Our question is which of 16 crystals of four elements has an elastic constant C12 of 185.5 GPa, allowing a tolerance of 9.0 GPa. We calculate the elastic constant C12 with PET-MAD-S 1.6 in UPET, one candidate after another.

Earlier calculations have already provided the mean nearest-neighbour distance for every candidate, as shown in the table below.

```
candidate    structure  mean nearest-neighbour distance (Å)
Zr2Nb2CN3         R-3m                                 2.24
Al2In3As2P3        R3m                                 2.48
ZrHfNbN3          I4mm                                 2.21
La2MgInAg4      P4/mmm                                 3.12
Zn3Be2SeS4       I-4m2                                 2.25
Tl2SnAs2S6         P-3                                 2.46
HfTl2As2S6         P-3                                 2.46
NaLiBrCl           R3m                                 2.71
Mg3Zn3Se2S4         R3                                 2.39
Al2In4Sb5P        P3m1                                 2.67
AlIn2AsP2        P-3m1                                 2.67
Be3Cd4Te6Se        R3m                                 2.57
HfNbVN3           I4mm                                 2.11
Al5In2BN8         P3m1                                 1.85
RbWN2F          P4/mmm                                 2.18
Sc2TiAgN4        P-6m2                                 2.06
```

A helpful pattern comes from earlier results for crystals of four elements: when the mean nearest-neighbour distance is larger, the elastic constant C12 is mostly lower. We use this to decide where to look. We begin with HfTl2As2S6, whose elastic constant C12 comes out as 34.6 GPa. This is too low, so we next try a crystal with a smaller mean nearest-neighbour distance: Al5In2BN8, whose mean nearest-neighbour distance is 1.85 Å. It gives 258.7 GPa. A linear estimate from the last two results gives a mean nearest-neighbour distance of about 2.05 Å. The closest remaining candidate is Sc2TiAgN4, at 2.06 Å. The result is 182.8 GPa. So this is the crystal we were looking for, with a result close enough to 185.5 GPa. The search took three runs.